Finding the share of Ti replaced by V that gives TiO2 (Pbca) a prescribed volume per atom

The question to be answered is at which share of Ti replaced by V the volume per atom of TiO2 (Pbca) reaches 10.960 Å³, within 0.010 Å³. It is answered by calculations with MACE-MPA-0 in MACE. It is assumed that runs are possible at 0, 37.5, 50 and 87.5 % and at no other settings.

First, the calculation is carried out at 87.5 %. The result is 10.873 Å³. At the first setting, which lies at one end of those available, the value is too low. It follows that the next candidate is 37.5 %. This run gives 11.012 Å³. Drawing a straight line through the two most recent results places the target at about 56 %. The calculation is carried out at 50 %, the setting closest to this, giving 10.965 Å³. The required value, 10.960 Å³, is reproduced within the tolerance, and the search is concluded.